The task is to identify, among 11 crystals of space group R-3c, a crystal whose minimum direct gap equals 1.45 eV within 0.20 eV. Calculations are performed with PBE+U in VASP 6.6.1 for one candidate at a time. The structures used here were not relaxed in the present calculations but had previously been relaxed with PBE. Already available for every candidate is the mean atomic mass, listed in the following table.

| candidate | mean atomic mass (u) |
|---|---|
| LaGaO3 | 51.33 |
| NiCO3 | 23.74 |
| Ga2O3 | 37.49 |
| In2O3 | 55.53 |
| MgCO3 | 16.86 |
| YFeO3 | 38.55 |
| CoCO3 | 23.79 |
| Al2O3 | 20.39 |
| ScAlO3 | 23.99 |
| YCrO3 | 37.78 |
| YAlO3 | 32.78 |

Earlier results for crystals of space group R-3c show that those with a higher mean atomic mass mostly have a smaller minimum direct gap, and this guides the choice of the next candidate.

The search starts with YAlO3, whose minimum direct gap is calculated to be 5.08 eV. This is too high, so the next candidate should have a higher mean atomic mass. We choose In2O3, whose mean atomic mass is 55.53 u, and obtain 1.04 eV. By a straight line through the last two results, the target lies near a mean atomic mass of 53.22 u. LaGaO3 comes closest among the rest (51.33 u) and gives 3.47 eV. With the target set at 1.45 eV, the computed values and the rule behind the search indicate that the crystal sought should have a mean atomic mass somewhere between 51.33 u and 55.53 u. None of the untried candidates lies in that range, so the search ends after three runs. The result that came nearest was 1.04 eV, obtained for In2O3.